Question: at what pressure does the volume per atom of TiC (rock salt) reach 9.90 Å³, within 0.01 Å³? I answered this with PBEsol calculations in VASP. The setting can only take the values 0, 2.5, 5 and 7.5 GPa.

At 7.5 GPa the result is 9.64 Å³. The last value is too low, and pressure lowers the volume per atom. The next setting is therefore 5 GPa, with a result of 9.72 Å³.

The last two runs, joined by a straight line, reach the target at roughly -0.6 GPa. At 0 GPa, the nearest possible setting, the result is 9.90 Å³. This meets the target within the tolerance. Total: three runs.